Goal: a density of 6.42 g/cm³, within 0.08 g/cm³. Candidates: 12 crystals of space group R3m that contain oxygen. Method: SevenNet-0+D3(BJ) in SevenNet 0.13.0, one candidate per run.

The mean atomic mass of each candidate is already known:

\begin{tabular}{lr}
\hline
candidate & mean atomic mass (u) \\
\hline
LaScSb2O6 & 52.34 \\
Mg2Sn3O5 & 48.47 \\
TiSi3O8 & 21.68 \\
ZnSnO3 & 46.42 \\
MgZn6O7 & 37.76 \\
SrTiO3 & 36.70 \\
KNbO3 & 36.00 \\
InGaZnO4 & 44.85 \\
Mg2Zn3O5 & 32.47 \\
ZnGaTlO4 & 57.64 \\
ScZnGaO4 & 34.87 \\
ZnO & 40.69 \\
\hline
\end{tabular}

Among crystals of space group R3m that contain oxygen, earlier results link mean atomic mass and density. A higher mean atomic mass mostly means a higher density. We pick candidates on that basis. We begin with Mg2Zn3O5 and get 4.47 g/cm³. This is too low, so we need a higher mean atomic mass. ZnSnO3 has 46.42 u. Its result is 6.41 g/cm³. This is the crystal we were looking for.